The question: which of 10 crystals that contain zirconium has a maximum zone-centre phonon frequency without LO shift of 384 cm⁻¹, within 20 cm⁻¹? The maximum zone-centre phonon frequency without LO shift is calculated with PBEsol in the unnamed code, one candidate at a time. The volume per atom of every candidate is known from earlier calculations. Here they are.

```
candidate	structure	volume per atom (Å³)
Sr2ZrSnO6	Amm2	13.748
ZrTiSi	P4/nmm	17.143
Zr2TaSiC4	P3m1	14.039
Ba2ZrPbO6	P4/mmm	15.079
Zr3Hf	Cu3Au type	22.069
ZrInNi2	P6_3/mmc	15.597
Ba4Zr3SnO12	P4/mmm	14.465
ZrTiSi2	Pmmm	15.812
ZrSiN2	P4/mmm	11.122
BaZrS3	Pnma	23.534
```

Earlier results for crystals that contain zirconium show a trend. Those with a larger volume per atom mostly have a lower maximum zone-centre phonon frequency without LO shift. We use this to guide the choice. First candidate: Zr2TaSiC4, with a maximum zone-centre phonon frequency without LO shift of 753 cm⁻¹. Too high. The next choice is Zr3Hf, whose volume per atom is larger, at 22.069 Å³. Its result is 180 cm⁻¹. We are below the target. We pick a crystal with a smaller volume per atom. That is ZrTiSi, with 17.143 Å³, and it gives 357 cm⁻¹. Drawing a straight line through the last two results gives about 16.392 Å³ for the volume per atom. Of those left, ZrTiSi2 (15.812 Å³) is nearest: 374 cm⁻¹. The target was 384 cm⁻¹. This crystal meets it, so the search stops here.